## Thickness of a hydrogen-capped film with (111) faces required for a target minimum direct gap of Ge (diamond)

The thickness of a hydrogen-capped film with (111) faces is sought at which Ge (diamond) has a minimum direct gap of 0.26 eV within 0.02 eV. Each run is a PBEsol calculation in Quantum ESPRESSO. The choice of setting is restricted to 6.5, 9.8, 13.1 and 16.4 Å.

The first run, at 13.1 Å, gives 0.31 eV. The value is too high. With only one run, the direction is unknown, so 6.5 Å is tried next and gives 0.66 eV.

The change went the wrong way. At 16.4 Å, on the other side, the result is 0.25 eV. The result is within the tolerance, so the search stops here, after three runs.

The runs above are tabulated in the order made.

| thickness (Å) | minimum direct gap (eV) |
|---|---|
| 13.1 | 0.31 |
| 6.5 | 0.66 |
| 16.4 | 0.25 |